Searching crystals of space group P-6m2 for a wanted bulk modulus

The goal is to find, among 10 crystals of space group P-6m2, one with a bulk modulus of 126 GPa to within 9 GPa. We compute the bulk modulus candidate by candidate, using PBEsol in the unnamed code. Earlier calculations have the volume per atom for all the candidates, listed below.

| candidate | volume per atom (Å³) |
|---|---|
| AlMoC2 | 11.37 |
| SrCdSi | 26.14 |
| Zr5C2N3 | 12.52 |
| RbPb2AsBr2 | 32.47 |
| TiMo2CN2 | 9.81 |
| Y2AgAuO4 | 16.16 |
| InAg2Au | 18.18 |
| NbVRuC | 12.33 |
| CaLiGa | 22.46 |
| TaRuGe | 15.06 |

So for crystals of space group P-6m2, earlier results say the volume per atom and the bulk modulus mostly move in opposite directions. A larger volume per atom tends to mean a lower bulk modulus, and we pick on that basis.

The search opens with SrCdSi, with a bulk modulus of 48 GPa. The result lies below the target. The next candidate therefore has a smaller volume per atom, namely InAg2Au at 18.18 Å³, and gives 104 GPa. If the change between the last two results were linear, the target would sit at a volume per atom of about 15.05 Å³. Among those left, TaRuGe is closest at 15.06 Å³. It gives 239 GPa. Drawing a straight line through these two points, the target falls near a volume per atom of 17.67 Å³. Closest among the remaining crystals is Y2AgAuO4 (16.16 Å³), which gives 121 GPa. That matches 126 GPa, so the search ends here after four runs.